# Finding the biaxial strain in its plane that gives TiSn2Se6 (single layer) a chosen band gap

For TiSn2Se6 (single layer), I searched for the biaxial strain in its plane that gives a band gap of 0.338 eV within 0.008 eV, using calculations with r2SCAN in VASP 6.6.1. The settings available to me were 0, +1, +2 and +4 %, and no others.

My first run, at +2 %, gave 0.393 eV. Since the result was too high and a single run did not show the direction, I ran a second calculation at +1 %, which gave 0.355 eV. I had moved in the right direction but was still short of the target, so my next run was at 0 %, further along. The result was 0.315 eV. Neither 0 % nor +1 % gives a result within the tolerance of the target, although the target of 0.338 eV lies between their results and the two settings are neighbours. The best I could get was 0.355 eV with +1 %. A straight line between the two results reaches the target at roughly +0.6 %.